The question is which of 11 films with (11-20) faces has an electron affinity of 4.1 eV to within 0.1 eV. The electron affinity is obtained candidate by candidate from LDA calculations in SIESTA. All structures had been relaxed with r2SCAN before the properties were calculated with a different method.

The following table gives the band gap of every candidate, as found in earlier calculations.

| candidate | crystal structure | film | band gap (eV) |
|---|---|---|---|
| MgS2(11-20) | R-3m | 21.9 Å | 0.89 |
| CuSiAsS(11-20) | R3m | 7.5 Å | 0.58 |
| Mg3HgSe2S2(11-20) | P3m1 | 4.1 Å | 2.58 |
| Al2O3(11-20) | R3m | 6.0 Å | 4.05 |
| SiGe(11-20) | wurtzite | 9.9 Å, H-capped | 1.33 |
| Pb2TeS(11-20) | R-3m | 8.9 Å | 1.08 |
| InGaZnO4(11-20) | R3m | 6.6 Å | 1.64 |
| PbClF(11-20) | P6_3/mmc | 8.5 Å | 3.78 |
| YAlO3(11-20) | R-3c | 5.3 Å | 4.06 |
| Ge4SnTe4Se(11-20) | R3m | 6.3 Å | 0.74 |
| Al3GaInP5(11-20) | R3m | 5.9 Å | 0.47 |

Since earlier results for films with (11-20) faces show that a larger band gap mostly comes with a smaller electron affinity, we choose the next candidate with this in mind.

Beginning with MgS2(11-20), we find an electron affinity of 4.3 eV.

The value is too high. A larger band gap should help, so we take SiGe(11-20), whose band gap is 1.33 eV, and obtain 3.3 eV.

On a straight line through the last two points, the target corresponds to a band gap of about 0.98 eV. We therefore take Pb2TeS(11-20), whose band gap of 1.08 eV is the closest left, and obtain 3.7 eV.

After three runs, the search stops without finding the crystal it was meant to find. The rule behind the search and the values obtained so far place the wanted band gap between 0.89 eV and 1.08 eV, but no remaining candidate has a band gap in that range. Of the crystals computed, MgS2(11-20) came closest, with 4.3 eV.